This section determines the thickness of a film with (001) faces for which Mg2ZnO3 (Immm) has a minimum direct gap of 1.44 eV, with a tolerance of 0.02 eV. The calculations were done with Quantum ESPRESSO 7.5 at the PBE level. Only the settings 4.5, 9.1, 13.6 and 18.1 Å can be run.

Run 1 at 9.1 Å gives 1.35 eV. As the value is too low and one run gives no direction, a second calculation is performed at 18.1 Å, with the result 1.49 eV. The target is bracketed by 9.1 Å and 18.1 Å. A run at 13.6 Å, which lies between the two, gives 1.45 eV. This is within the tolerance, and the search ends.

A complete list of the runs, in order of execution, follows.

| thickness (Å) | minimum direct gap (eV) |
|---|---|
| 9.1 | 1.35 |
| 18.1 | 1.49 |
| 13.6 | 1.45 |